Objective: one of 9 crystals of space group P4mm that contain nitrogen with a maximum zone-centre phonon frequency without LO shift of 518.0 cm⁻¹, to within 7.0 cm⁻¹. Method: MACE-MPA-0 in MACE 0.3.16, one candidate per run. The candidates and their known mean atomic mass:

```
candidate,mean atomic mass (u)
ScAlGa2N4,33.4
Hf3MoC2N2,85.4
Ti2HgN2,64.9
YSc4InN6,39.0
YSc4BN6,30.3
YSc4GaN6,35.2
TiVCN,31.2
Y2ScAlN4,38.2
YSc4AlN6,31.6
```

The selection is guided by earlier results for crystals of space group P4mm that contain nitrogen: in these, the maximum zone-centre phonon frequency without LO shift mostly falls as the mean atomic mass rises.

The first candidate, YSc4InN6, gives a maximum zone-centre phonon frequency without LO shift of 601.0 cm⁻¹.

The next candidate, Ti2HgN2, has a higher mean atomic mass of 64.9 u, chosen because the last result was too high. Its result is 519.8 cm⁻¹.

This crystal meets the criterion. The search ends after two runs.